Among 12 crystals of space group P4_2/mnm, we are looking for a density of 5.42 g/cm³, within 0.20 g/cm³, calculating one candidate after another with PBEsol in the unnamed code. The mean atomic mass is already known for every candidate and is listed below.

| candidate | mean atomic mass (u) |
|---|---|
| BAs | 43 |
| NiO | 37 |
| ZnO | 41 |
| Ti2N | 37 |
| In3Ru | 111 |
| TiO2 | 27 |
| BP | 21 |
| AlN | 20 |
| Be | 9 |
| GaN | 42 |
| GaAs | 72 |
| Ga3Co | 67 |

For crystals of space group P4_2/mnm, past results suggest that a higher density usually comes with a higher mean atomic mass. We pick candidates with that in mind.

The search opens with In3Ru. Its density is 8.39 g/cm³.

That is too high, so we moved to a crystal with a lower mean atomic mass: Ga3Co, at 67 u. It gives 7.36 g/cm³.

The value is too high, so we went for Ti2N, which has a lower mean atomic mass of 37 u. It gives 5.05 g/cm³.

The straight line through the last two results reaches the target at a mean atomic mass of about 42 u, so GaN, with 42 u, is next. It comes out at 5.84 g/cm³.

Too high. Going to a lower mean atomic mass, we tried ZnO (41 u) and got 5.48 g/cm³.

This is the one we were looking for, found after five runs.